For Ta3W2C5 (I4/mmm), the question was at which biaxial strain in the (001) plane its in-plane stress would equal 5.89 GPa, within 1.00 GPa. It was answered with PET-OMAD-S calculations run in UPET. No runs were possible at settings other than -1.6, -0.8, +0.8 and +1.6 %.

The search began at -1.6 %, which gave -12.78 GPa. At this point the result was too low. It is known that more stretching needs more tensile stress, so the search moved to -0.8 %. This gave -6.04 GPa. From the last two runs, a linear estimate placed the target near +0.62 %. The closest setting that could be used was +0.8 %, where the value was 5.46 GPa. Since this lay within the tolerance, the search was complete.